To find the pressure for which the volume per atom of AlCu2Ag (F-43m) equals 13.223 Å³ within 0.050 Å³, we run a series of WC calculations in SIESTA. Runs are only possible at the following settings: 0, 1.5, 3 and 6 GPa.

Our first run is at 0 GPa and gives 13.593 Å³.
So far the value is too high. Since pressure lowers the volume per atom, the next run moves to the side that this points to, with 3 GPa, and gives 13.307 Å³.
Going the right way, but not yet far enough, we take the next run at 6 GPa and obtain 13.068 Å³.
Between 3 GPa and 6 GPa, which sit next to each other among the available settings, the result crosses the target of 13.223 Å³. Neither one falls within the tolerance, though, so the search stops without a match. 3 GPa comes closest with 13.307 Å³, and a straight line between the two would hit the target near 4.1 GPa.

All runs mentioned above appear in the table below, arranged in the order in which they were performed.

| pressure (GPa) | volume per atom (Å³) |
|---|---|
| 0 | 13.593 |
| 3 | 13.307 |
| 6 | 13.068 |